The question is at which pressure the volume per atom of Al2CoAg (Heusler) reaches 13.058 Å³, within 0.040 Å³. I answered it with PBEsol calculations in VASP. Settings other than 0, 2.5, 5, 7.5 and 10 GPa cannot be run.

The first setting is 0 GPa. The result is 13.502 Å³. The value so far is too high. Since pressure lowers the volume per atom, the next run was 2.5 GPa, which gave 13.286 Å³. The last two runs give a linear estimate of about 5.1 GPa. The next run is at 5 GPa, the nearest setting, and gives 13.085 Å³. That is close enough to 13.058 Å³, so no further runs are needed.

Here are the runs, in the order in which they were made:

<table>
<tr><th>pressure (GPa)</th><th>volume per atom (Å³)</th></tr>
<tr><td>0</td><td>13.502</td></tr>
<tr><td>2.5</td><td>13.286</td></tr>
<tr><td>5</td><td>13.085</td></tr>
</table>